The density of 14 crystals that contain oxygen is to be calculated with PW91 in GPAW 26.7.0, one candidate at a time, until one meets 3.469 g/cm³ within 0.300 g/cm³. The candidates and their known mean atomic mass are listed below.

```
candidate                  mean atomic mass (u)
Sr2HfTiO6 (Fm-3m)                         49.76
AlGaO3 (Cm)                               28.94
SiO2 (P3_121)                             20.03
Sr2MoPbO6 (Fm-3m)                         57.44
CuScO2 (P-6m2)                            35.12
BaTiO3 (cubic perovskite)                 46.64
MgO (rock salt)                           20.15
LaLuO3 (P3m1)                             72.38
KAlO2 (Fd-3m)                             24.52
ZnGa2O4 (spinel)                          38.40
HfTiPb2O6 (Amm2)                          73.68
In2CdO4 (spinel)                          58.01
LiNiBrO6 (P312)                           26.84
SnPbO3 (cubic perovskite)                 74.78
```

Earlier results for crystals that contain oxygen show that those with a higher mean atomic mass mostly have a higher density, and this guided the choice of candidates.

The first candidate is LiNiBrO6, whose density comes out as 4.127 g/cm³.

To bring the result down, we choose a crystal with a lower mean atomic mass, MgO at 20.15 u, which gives 3.492 g/cm³.

That places it within the tolerance, and the search concludes after two runs.